The question: which of 13 crystals that contain mercury has a minimum direct gap of 1.458 eV, within 0.040 eV? We calculate the minimum direct gap with HSE06 in VASP, one candidate at a time. The crystal structures had been relaxed beforehand, using LDA.

Here are the candidates with their known mean atomic mass:

| candidate | structure | mean atomic mass (u) |
|---|---|---|
| ZnHgS2 | P3m1 | 82.5 |
| CdHgSeS | P3m1 | 106.0 |
| Zn5HgS6 | P3m1 | 60.0 |
| HgCdTe2 | P-4m2 | 142.1 |
| Zn5HgSe6 | P3m1 | 83.4 |
| ZnCdHgTe3 | Imm2 | 126.9 |
| ZnCdHgS3 | Imm2 | 79.1 |
| Zn5HgTe6 | P3m1 | 107.8 |
| Hg4SeS3 | P3m1 | 122.2 |
| CdHgS2 | P-4m2 | 94.3 |
| HgCdSe2 | P-4m2 | 117.7 |
| HgZnTe2 | R3m | 130.3 |
| ZnCdHgSe3 | Imm2 | 102.5 |

Earlier results give a guide for crystals that contain mercury: when the mean atomic mass is higher, the minimum direct gap is mostly smaller.

1. The first candidate is HgZnTe2, and its minimum direct gap comes out as 0.914 eV.
2. Since the result is below the target, we pick CdHgSeS, with a lower mean atomic mass of 106.0 u. Result: 0.885 eV.
3. CdHgSeS does not follow the rule of thumb, as its result lies further from the target. So the mean atomic mass alone does not settle it, and we continue. Since the result is below the target, we pick ZnCdHgS3, with a lower mean atomic mass of 79.1 u. Result: 1.817 eV.
4. The last two results, joined by a straight line, suggest a mean atomic mass of about 89.5 u. Nearest among the rest is CdHgS2 with 94.3 u, and it comes out at 1.350 eV.
5. Going by a straight line through the last two points, a mean atomic mass of about 90.8 u should hit the target. The nearest candidate left is Zn5HgSe6 (83.4 u), giving 1.478 eV.

That matches 1.458 eV within the tolerance, so this crystal is our answer.